For CdS (wurtzite), the biaxial strain in the (0001) plane is varied until the minimum direct gap is 2.664 eV within 0.008 eV. Each run is a TASK calculation in GPAW 26.7.0. The crystal structures had been relaxed with r2SCAN before these calculations. Runs are possible only at 0, +1.5, +3 and +4.5 %.

At +3 % the result is 2.566 eV. This falls short, and the right direction is not yet known. A second run at +4.5 % gives 2.507 eV.

The last two runs give a linear estimate of about +0.5 %. Nearest available: 0 %, with 2.668 eV. This is within the tolerance, so the search ends.

Table of these runs, chronological:

```
strain (%)  minimum direct gap (eV)
3                             2.566
4.5                           2.507
0                             2.668
```